Which of these 16 crystals that contain silicon has a minimum direct gap of 5.7 eV, give or take 0.3 eV? We work through them one by one with G0W0@PBE runs in VASP 6.6.1. The crystal structures were relaxed beforehand with LDA. Here is the mean atomic mass for every candidate, known before the search:

```
candidate         mean atomic mass (u)
MgZnSi2O6 (R3)                      24
Mg2SiGeO6 (R3)                      25
SiGe (P3m1)                         50
TiSi3C4 (P3m1)                      23
SiO2 (P3_121)                       20
Mg2SiSnN4 (I-4)                     31
Si3SnC4 (P-43m)                     31
SiC (wurtzite)                      20
Si3Ge4Sn (P-43m)                    62
SiGe (Pmm2)                         50
TiSiO4 (Cmmm)                       23
Si3Sn (P-4m2)                       51
SiGeO4 (Pmn2_1)                     27
SiSn3C4 (P-43m)                     54
Si3Ge (P-4m2)                       39
MgSiO3 (R-3)                        20
```

The choice is guided by earlier results for crystals that contain silicon, where a higher mean atomic mass mostly came with a smaller minimum direct gap.

1. MgZnSi2O6 goes first and gives 7.6 eV.
2. Too high, so we chose Mg2SiSnN4, with a higher mean atomic mass of 31 u. It gives 3.9 eV.
3. Drawing a straight line through the two latest points suggests a mean atomic mass near 28 u. So next is SiGeO4 (27 u): 5.8 eV.

That settles it: this is the crystal we were looking for.